To find the thickness of a film with (11-20) faces that brings the mean nearest-neighbour distance of Li4CdP2 (R-3m) to 2.4370 Å within 0.0020 Å, a series of PBE calculations was run in the unnamed plane-wave code. Calculations are, however, available only at 4.4, 6.6, 8.7 and 10.9 Å, so the answer must be drawn from these settings alone.

The first run, at 10.9 Å, gives 2.4488 Å.

6.6 Å is taken next, because the first run, made at the outermost setting, returned a value that was too high and so left only one direction open. The value at 6.6 Å is 2.4301 Å.

Since 6.6 Å and 10.9 Å bracket the target, 8.7 Å, lying between them, is tried next and yields 2.4376 Å.

The result lies within the tolerance, so no further runs are needed.